Which of 14 crystals that contain titanium has a formation energy of −1.5129 eV/atom, give or take 0.1000 eV/atom? To answer this, we calculate the formation energy of one candidate after another, using PBE in SIESTA 5.4.2.

Earlier calculations already give the volume per atom for each candidate, as listed in the following table.

\begin{tabular}{lr}
\hline
candidate & volume per atom (Å³) \\
\hline
TiOs (CsCl type) & 14.896 \\
TiAlAgRu (I-4m2) & 15.433 \\
TiTa2VO8 (Imm2) & 11.372 \\
Ti2PI (P-6m2) & 19.309 \\
TiAl6W (P4/mmm) & 15.493 \\
TiGe2SnO6 (P4/mmm) & 12.716 \\
HfTiNb2O8 (Cm) & 12.840 \\
TiPt7Si5Ge3 (Pm) & 16.190 \\
Hf3Ti3CN5 (P2/m) & 10.960 \\
Ti3TaO8 (Cmmm) & 11.038 \\
TiTaPb2O6 (P4/mmm) & 13.225 \\
Hf2Ti2CN3 (Cm) & 10.979 \\
Ti8CN3 (C222) & 12.956 \\
Mg2TiGeS6 (R3) & 19.953 \\
\hline
\end{tabular}

Earlier results for crystals that contain titanium show that those with a larger volume per atom mostly have a higher formation energy, and we use this to guide the choice of candidates.

The calculation for Ti2PI, our first candidate, yields −0.6882 eV/atom. The result lies above the target. Following the rule of thumb, we pick a crystal whose volume per atom is smaller, namely TiPt7Si5Ge3 (16.190 Å³), and obtain −0.5365 eV/atom. The result for TiPt7Si5Ge3 moved away from the target, against the rule of thumb, so the volume per atom is not all that counts. We continue the search. Since we are above the target, the next candidate should have a smaller volume per atom. We choose Ti8CN3, whose volume per atom is 12.956 Å³, and get −1.2658 eV/atom. From the last two results, a linear estimate gives a volume per atom of roughly 11.860 Å³. Among the candidates left, TiTa2VO8 is nearest with 11.372 Å³. The result is −2.8931 eV/atom. A straight line through the last two results puts the target at a volume per atom of about 12.715 Å³. Of the candidates left, TiGe2SnO6 is closest, at 12.716 Å³. It gives −1.5565 eV/atom. With this result the search is over, because this crystal is the one being sought.